We want the thickness of a hydrogen-capped film with (110) faces at which the band gap of SnC (zinc blende) comes to 2.21 eV, give or take 0.04 eV. Calculations with MS2 in GPAW should tell us. The crystal structures had been relaxed beforehand with r2SCAN. The choice is restricted to the settings we can actually run, which are 5.4, 7.2, 9 and 10.8 Å.

We start at 9 Å and get 1.84 eV.

Since the result is too low and a single run gives no direction, we add a run at 5.4 Å, which gives 2.40 eV.

We now have the target bracketed by 5.4 Å and 9 Å. Next is 7.2 Å, between them, giving 2.20 eV.

Close enough to the target of 2.21 eV, so we are done after three runs.